The task is to find, among 13 crystals of three elements, a crystal with a mean nearest-neighbour distance of 2.21 Å, to within 0.03 Å. Each candidate is calculated separately with r2SCAN in VASP.

The mean atomic mass of every candidate is known beforehand and is shown below.

```
candidate  structure  mean atomic mass (u)
CdHg3Te4         R3m                   153
Sc5AlN6         P2/m                    28
CsCu2Cl3        Cmcm                    61
Zr4Ir7Ge6      Im-3m                   126
Sc3InN4        Pm-3m                    38
ZrHfV4          Pmma                    79
VMoC2         P4/mmm                    43
Lu2Pd2Pb      P4/mbm                   154
K2CuF4        P2_1/c                    31
Y2Ti2O7        Fd-3m                    35
HfNi4Sn        F-43m                    89
Zn3TeS2       Cmc2_1                    65
Ta5NbC6        P-3m1                    89
```

We can make use of earlier results for crystals of three elements. In those, the mean atomic mass and the mean nearest-neighbour distance mostly rise together, so a higher mean atomic mass points to a larger mean nearest-neighbour distance. The first candidate is CdHg3Te4, which gives 2.84 Å. Too high. To bring the value down, we move to a lower mean atomic mass. The next candidate is CsCu2Cl3 with 61 u, and it gives 2.51 Å. That is too high, so next we pick a crystal with a lower mean atomic mass: Sc5AlN6, at 28 u. It gives 2.20 Å. We are now within the tolerance, so this is the crystal the search was meant to find.